For Al2GaN3 (P-3m1), a minimum direct gap of 2.5 eV is wanted, with a tolerance of 0.1 eV. The biaxial strain in the (0001) plane is changed from run to run, and the minimum direct gap is calculated each time with PBE in FLEUR. The choice of settings is limited, since a run can be set up only at -1.2, 0, +1.2 and +2.4 %.

The search is started at 0 %, where 2.7 eV is obtained. Since the value is too high and the right direction is not yet known, a second run is made at +2.4 %. This gives 2.3 eV. The next setting is found with a straight line through the last two runs, which meets the target at about +1.2 %. At +1.2 %, the nearest setting available, a value of 2.5 eV is obtained. The target is therefore met within the tolerance, and the search ends here after three runs.